## Which of the crystals that contain copper has the elastic constant C13 we need

We are looking among 15 crystals that contain copper for one with an elastic constant C13 of 136.7 GPa, to within 6.0 GPa. Each candidate is calculated separately with PBEsol in the unnamed plane-wave code.

Earlier calculations give the mean nearest-neighbour distance for each candidate, as listed below.

| candidate | structure | mean nearest-neighbour distance (Å) |
|---|---|---|
| AlCu2Ag | P-3m1 | 2.58 |
| Sc2CuAgS4 | I-42m | 2.35 |
| Ba2CuO2F | R-3m | 2.22 |
| Na2LiCuS2 | P-6m2 | 2.51 |
| AlCuPt2 | P3m1 | 2.56 |
| Mg2InCuS4 | I-42m | 2.36 |
| TiCuRuW | P4mm | 2.58 |
| CuAg2Ru | P3m1 | 2.65 |
| TiCu | P4/mmm | 2.68 |
| NaCuSi | P6_3/mmc | 2.56 |
| ThCu2Ge2 | P4/nmm | 2.56 |
| InCuAu2 | P4/mmm | 2.84 |
| Cu2AgRu | P3m1 | 2.57 |
| Al2CuAsTe2 | I-4m2 | 2.51 |
| NbCu2Pt | P4/mmm | 2.66 |

Earlier results for crystals that contain copper show that those with a larger mean nearest-neighbour distance mostly have a higher elastic constant C13. We use this to guide the choice among the candidates.

We start with Mg2InCuS4, which gives 57.0 GPa.

The result is below the target. We move to a larger mean nearest-neighbour distance and pick AlCu2Ag (2.58 Å), which gives 90.3 GPa.

Below target, so we go to TiCu, whose mean nearest-neighbour distance is larger at 2.68 Å. Result: 126.6 GPa.

Since we fell short, we look for a larger mean nearest-neighbour distance. InCuAu2, at 2.84 Å, gives 135.2 GPa.

That is close enough to 136.7 GPa, and this crystal is the one we were after.